The aim is to find the thickness of a film with (110) faces at which GaAs (zinc blende) has an ionisation energy of 4.912 eV, to within 0.004 eV. The runs use PBEsol in GPAW 26.7.0. Only the settings 4, 10, 16 and 22 Å are available, so the search is limited to these values.

The search opens with a run at 16 Å, which gives 4.926 eV. That is too high. One run does not show which way to go, so a second run follows at 22 Å. It gives 4.915 eV. That is within the tolerance, and the search ends after two runs.